Using PBEsol in VASP, I searched for the thickness of a film with (100) faces at which LiSiNO (Pca2_1) has a band gap of 3.52 eV, with a tolerance of 0.01 eV. The geometries come from an earlier relaxation with PBE. It should be said that runs could only be carried out at 5.2, 7.9, 10.5 and 13.1 Å, and no intermediate settings were considered.

I started at 7.9 Å, which gives 3.47 eV.

Since this is too low and a single run gives no direction, a second run followed at 10.5 Å, giving 3.52 eV.

Since this is within the tolerance, the search stopped at this point, having taken two runs.